In this example we ask at which biaxial strain in the (0001) plane the mean nearest-neighbour distance of InCuSe2 (P3m1) reaches 2.484 Å, within 0.002 Å. We answer the question with calculations using PET-MAD-S 1.6 in UPET. In the present case, a calculation can be run at -1, 0, +1 and +2 % only.

A first calculation is made at 0 %. The result is 2.475 Å. Our result is too low, and we use what is known to decide the next step. As stretching a crystal usually moves its atoms apart, the appropriate setting is +1 %. With it we obtain 2.485 Å. The value agrees with the target of 2.484 Å within the tolerance, which concludes the search after two runs. Interpolation between the runs places the exact value of 2.484 Å at about +0.90 %.